**Control of the volume per atom of CaSe (rock salt) by strain along [001] under uniaxial stress**

At which strain along [001] under uniaxial stress does the volume per atom of CaSe (rock salt) reach 26.29 Å³, within 0.02 Å³? We answer this with optB88-vdW calculations in CP2K. Calculations are available only at 0, +0.75, +1.5 and +2.25 %.

Starting at +2.25 % gives 26.43 Å³.

With the value too high, the next step follows from physics: stretching a crystal usually gives it more volume. Hence +0.75 %, giving 26.14 Å³.

A linear estimate from the last two runs points to about +1.53 %. We run the nearest setting, +1.5 %, and obtain 26.28 Å³.

This is within tolerance of the target, and no further runs are needed.